Which of 8 crystals that contain yttrium has a basal-plane Drude plasma energy of 2.53 eV, within 0.20 eV? This is answered by calculating the basal-plane Drude plasma energy of one candidate at a time, with r2SCAN in VASP. Previous calculations provide the volume per atom of each candidate. They are summarised in the table below.

```
candidate,structure,volume per atom (Å³)
YB2,P6/mmm,12.148
Y2B,R-3m,26.593
Y2C,R-3m,23.157
YC2,I4/mmm,13.927
YSi2,I4/mmm,22.032
Y2Si,R-3m,30.166
YGa2,P6/mmm,20.827
YSi2,P6/mmm,19.106
```

Within crystals that contain yttrium, previous results show an opposite trend between the two properties: as the volume per atom increases, the basal-plane Drude plasma energy mostly decreases. The next candidate is chosen with this in mind.

For the first candidate, YGa2, the calculation gives 5.05 eV.

That is above the target. The next candidate therefore has a larger volume per atom: Y2Si, at 30.166 Å³, which gives 2.58 eV.

With this result the search is complete. It took two runs in total.